Tuning the volume per atom of WMo3Te8 (Imm2) by biaxial strain in the (010) plane

The target is a volume per atom of 25.397 Å³ for WMo3Te8 (Imm2), with a tolerance of 0.040 Å³. The biaxial strain in the (010) plane is varied between runs, each calculated with rev-vdW-DF2 in VASP. At settings other than -0.75, 0, +0.75 and +1.5 %, no runs could be done.

The first run, at -0.75 %, gives 25.091 Å³. It is known that stretching a crystal usually gives it more volume. With the current value too low, the search therefore moves to 0 %, where the result is 25.374 Å³. The result therefore agrees with the target of 25.397 Å³ within the tolerance, and no further run is needed.